The question considered is which of 10 crystals of space group Cmmm reaches a density of 7.76 g/cm³, with a tolerance of 0.20 g/cm³. The density is computed candidate by candidate, with BLYP in VASP.

The candidates and their known mean atomic mass are as follows.

```
candidate,mean atomic mass (u)
HfGeO4,52.52
Zr3NbC4,51.83
Zr3TaC4,62.83
ZrHf3C4,84.34
HfMo2N,96.10
ZrTi3C4,35.36
ZrNb3C4,52.25
HfTi2N,72.06
ZrTa3C4,85.26
HfW2N,140.04
```

Among crystals of space group Cmmm, a higher mean atomic mass has mostly gone with a higher density in earlier results, and the search uses this as a guide.

HfGeO4 is taken first. Its density comes out as 7.50 g/cm³.

Since the result is below target, HfTi2N is chosen for its higher mean atomic mass of 72.06 u. It gives 7.78 g/cm³.

The result is close enough to 7.76 g/cm³, so this is the crystal that was looked for. The search took two runs.